# The thickness of a film with (100) faces needed for a set minimum direct gap of MgZnCdO3 (Imm2)

Search over thickness of a film with (100) faces for MgZnCdO3 (Imm2), target minimum direct gap 0.994 eV within 0.010 eV, using PBEsol in Quantum ESPRESSO. Choice of setting is restricted to 5, 6.7, 8.3 and 10 Å.

The first setting, 10 Å, gives 0.937 eV. Since the first run already sat at an end of the range and came out too low, the search can only move the other way. 6.7 Å gives 1.097 eV. Target between 6.7 Å and 10 Å, so a run at 8.3 Å: 1.001 eV. This is within tolerance, and the search ends after three runs.